For HfVSiC (R3m), we look for the pressure that gives a lattice parameter c of 19.189 Å, to within 0.020 Å. Each run is a CHGNet 0.3.0 calculation in the chgnet package. We can carry out runs at 0, 5, 10 and 20 GPa and at no other settings.

We begin at 0 GPa and obtain 19.299 Å. So far the value is too high. Physics gives a clear hint here: pressure usually shortens the lattice parameters. Following that hint, we move to 10 GPa and obtain 19.063 Å.

A straight line through the last two runs reaches the target at about 4.7 GPa. The nearest setting available is 5 GPa, which gives 19.191 Å. This result lies within the tolerance, which completes the search.